**A chosen maximum zone-centre phonon frequency without LO shift sought among crystals that contain platinum**

The question was which of 15 crystals that contain platinum has a maximum zone-centre phonon frequency without LO shift of 162.6 cm⁻¹, within 8.0 cm⁻¹. The maximum zone-centre phonon frequency without LO shift was calculated with PET-OMat-S in UPET, for one candidate at a time. The mean atomic mass is already known for every candidate and is listed below:

```json
[
  {"candidate": "InPt2Sb", "structure": "P2_1/m", "mean atomic mass (u)": 157},
  {"candidate": "Al8Ni2PtRu", "structure": "C2", "mean atomic mass (u)": 52},
  {"candidate": "Pt2SiGe", "structure": "Pmma", "mean atomic mass (u)": 123},
  {"candidate": "Ni2PtSi2Ge", "structure": "Pmm2", "mean atomic mass (u)": 74},
  {"candidate": "Fe3Co2Pt", "structure": "Cmmm", "mean atomic mass (u)": 80},
  {"candidate": "Pd5PtSi3", "structure": "Amm2", "mean atomic mass (u)": 90},
  {"candidate": "CoNi6Pt", "structure": "R-3m", "mean atomic mass (u)": 76},
  {"candidate": "Mn6CuPt5", "structure": "Pmmm", "mean atomic mass (u)": 114},
  {"candidate": "Fe5Pd4Pt", "structure": "P4/mmm", "mean atomic mass (u)": 90},
  {"candidate": "Co3PtSi2Sn2", "structure": "Pm", "mean atomic mass (u)": 83},
  {"candidate": "MnPtTe2", "structure": "Imm2", "mean atomic mass (u)": 126},
  {"candidate": "NiPtTe2", "structure": "P-3m1", "mean atomic mass (u)": 127},
  {"candidate": "AlInCu2Pt2", "structure": "P-6m2", "mean atomic mass (u)": 110},
  {"candidate": "MnNi2Pt", "structure": "R-3m", "mean atomic mass (u)": 92},
  {"candidate": "Fe4Ni3Pt", "structure": "C2/m", "mean atomic mass (u)": 74}
]
```

For crystals that contain platinum, a higher mean atomic mass has been found in earlier results to go mostly with a lower maximum zone-centre phonon frequency without LO shift. The choice was guided by this. First, Ni2PtSi2Ge was calculated, with a result of 414.7 cm⁻¹. Too high a result was obtained, and the next candidate, InPt2Sb, was picked for its higher mean atomic mass of 157 u. Its result is 163.6 cm⁻¹. This lies within the tolerance, and the search was stopped after two runs, with this crystal as the result.